This section seeks the shear strain between [100] and [001] that brings the mean nearest-neighbour distance of Al2CoNi (P4/mmm) to 2.4542 Å within 0.0020 Å, using a series of MEAM calculations in LAMMPS. The set of settings at which calculations were possible is limited to 0, +1.5, +3 and +4.5 %.

A first run is made at 0 %, giving 2.4787 Å. A value that is too high at an extreme setting leaves only one direction open. Accordingly, +1.5 % was examined next, and it gave 2.4665 Å. A straight line through the preceding two runs meets the target at approximately +3.0 %. Since +3 % is the nearest setting available, the calculation is made there, giving 2.4543 Å. The result is therefore within the tolerance, and the search concludes.